We seek the biaxial strain in the (0001) plane for which the volume per atom of In6SbAs2P3 (P3m1) equals 28.101 Å³ within 0.030 Å³. The calculations are done with GFN1-xTB using tblite. Runs were possible only at the settings -1.5, -1, -0.5 and 0 %.

The starting point is -0.5 %. It gives 28.005 Å³.

The value obtained so far is too low. Since stretching a crystal usually gives it more volume, the search moves to 0 %. This run gives 28.158 Å³.

Between -0.5 % and 0 % there is no further setting to try. The target of 28.101 Å³ falls between their results, yet neither is close enough. Of the two, 0 % comes closest with 28.158 Å³. A straight line through both results crosses the target at roughly -0.19 %.